**Which of the crystals of three elements has the wanted density**

Among 9 crystals of three elements, which has a density of 5.226 g/cm³? We accept a deviation of 0.100 g/cm³. The density comes from GFN1-xTB calculations in tblite 0.8.0, one candidate at a time. We already have the mean atomic mass for all candidates. The table lists it.

```
candidate  structure  mean atomic mass (u)
Al5InP6         P3m1                  36.3
Ga5InAs6        P3m1                  76.1
Ge3SnC4           Pm                  48.1
GaInP2        Pca2_1                  61.6
Si3Ge2C           Pm                  40.3
Si2GeSn         P3m1                  61.9
Al6P5N          C222                  27.6
ZrTi3Se8        C222                  72.2
Si3GeSn6          Cm                  86.9
```

Earlier results for crystals of three elements link the two properties: a higher mean atomic mass usually means a higher density. We use this to choose.

Starting with GaInP2, we obtain 4.261 g/cm³. The result falls short of the target, so a higher mean atomic mass is needed. Ga5InAs6 has 76.1 u and gives 5.224 g/cm³. This is the crystal we looked for.